Finding the biaxial strain in the (11-20) plane that gives Hf3TaNb2C6 (P-3m1) the wanted strain normal to the plane

We want to find the biaxial strain in the (11-20) plane that brings the strain normal to the plane of Hf3TaNb2C6 (P-3m1) to −0.7 %, within 0.1 %. The strain normal to the plane is calculated with PET-MAD-S 1.6, using UPET. Calculations can be run only at the following settings: -2.4, -1.2, +1.2 and +2.4 %.

Starting at +2.4 %, the calculation gives −1.3 %. With the result too low, the choice of the next setting follows from the fact that a crystal that is stretched in a plane usually gets thinner across it. Running −1.2 % gives 0.7 %. The straight line through the last two points crosses the target at about +1.3 %. Running at +1.2 %, the closest available setting, gives −0.7 %. That is within the accepted range of the target, so the search finishes here.